The question here is which of 11 crystals of space group Cm that contain arsenic has a Young's modulus of 66.44 GPa, within 2.00 GPa. We calculate the Young's modulus for one candidate at a time with PET-OMAD-S in UPET. The table below lists the mean nearest-neighbour distance for each candidate, as found in earlier calculations.

| candidate | mean nearest-neighbour distance (Å) |
|---|---|
| AlIn2As2N | 2.18 |
| AlGa2InSb3As | 2.59 |
| Ga4InSb2As3 | 2.51 |
| Ga6As4PN | 2.26 |
| AlGa4Sb4As | 2.58 |
| Ba2Mg4SbAs3 | 2.83 |
| Cd2Sn2AsP3 | 2.52 |
| B4Sb2AsP | 2.06 |
| Ba3Pd6Sb2AsP3 | 2.66 |
| Al5SbAs3P | 2.44 |
| Mg6SbAs3 | 2.68 |

In earlier results for crystals of space group Cm that contain arsenic, the crystals with a lower Young's modulus were mostly the ones with a larger mean nearest-neighbour distance, so we use the mean nearest-neighbour distance to guide the search. The first candidate, Al5SbAs3P, gives 89.46 GPa. Too high, so the next candidate should have a larger mean nearest-neighbour distance. We take AlGa2InSb3As (2.59 Å) and get 65.12 GPa. The result falls inside the tolerance, so this crystal is the one we were after.